### Mean nearest-neighbour distance across crystals of space group I4mm that contain oxygen: searching for a target value

To find which of 9 crystals of space group I4mm that contain oxygen has a mean nearest-neighbour distance of 2.048 Å within 0.009 Å, I calculated the mean nearest-neighbour distance for one candidate at a time with PBEsol in VASP.

The mean atomic mass is already known for every candidate, as listed below.

| candidate | mean atomic mass (u) |
|---|---|
| LaMgScO4 | 38.88 |
| HfSnPb3O7 | 85.90 |
| ZrPtPb3O7 | 84.99 |
| LaAlPbO4 | 62.44 |
| CeCdCuO4 | 54.30 |
| Mg2ZrTiO6 | 28.37 |
| BaHfCoO4 | 62.68 |
| Na2InAgO2 | 50.11 |
| WMoO5 | 51.40 |

What helps in picking candidates is that, for crystals of space group I4mm that contain oxygen, earlier results mostly pair a higher mean atomic mass with a larger mean nearest-neighbour distance.

I started with WMoO5, which gives 1.869 Å.

We are below the target, so I chose ZrPtPb3O7, which has a higher mean atomic mass (84.99 u). The calculation gives 2.135 Å.

We are above the target, so I chose BaHfCoO4, which has a lower mean atomic mass (62.68 u). The calculation gives 2.048 Å.

So this crystal is the one, found after three runs.